Goal: find the shear strain between [0001] and [1-100] at which the band gap of Si3N4 (P31c) reaches 6.65 eV, within 0.01 eV. Calculated with PBE0@PBE in GPAW 26.7.0. Before these runs, all structures were relaxed with PBEsol. We can compute at 0, +1.8, +3.6 and +5.4 % and at no other settings.

Started at 0 %. Result: 6.80 eV.
The value from the first run was too high. That run was already at an end of the available settings. So the search moves to the one side left. Next is +3.6 %, with 6.72 eV.
A line through the last two points hits the target near +6.7 %. Closest option is +5.4 %. Got 6.65 eV.
That is within the tolerance. We stop here.